### Selecting among crystals that contain magnesium by formation energy

The aim is a crystal among 14 crystals that contain magnesium whose formation energy is −0.4578 eV/atom, within 0.0900 eV/atom. The formation energy is obtained with PBEsol in VASP 6.6.1 for one candidate after another. The mean atomic mass is already known for each candidate:

```
candidate   structure  mean atomic mass (u)
SrMgCuSb2        P3m1                    84
MgMnS2            R3m                    36
MgCd2TeSe2     Cmc2_1                    89
RbMgCuF4       P4/mmm                    36
Mg5HgTeSe5       P3m1                    70
MgHfAl2O6        Imm2                    35
MgZn2O3            Cm                    34
MgZnCd2Se4        I-4                    79
MgNi4Si         P-6m2                    48
MgZn5P         P4/mmm                    55
MgZn4Te5          R3m                    92
Mg2GeS2O2          Cm                    31
MgNbPBr          Pmm2                    57
MgCuSe2        Pmn2_1                    61
```

Earlier results for crystals that contain magnesium show that those with a higher mean atomic mass mostly have a higher formation energy. This trend guided the choice of candidates.

For Mg5HgTeSe5, the first candidate, the formation energy comes out as −0.9677 eV/atom.

This is too low, so a crystal with a higher mean atomic mass is next: SrMgCuSb2, at 84 u. It gives −0.4486 eV/atom.

The search ends with this crystal, which meets the target of −0.4578 eV/atom after two runs.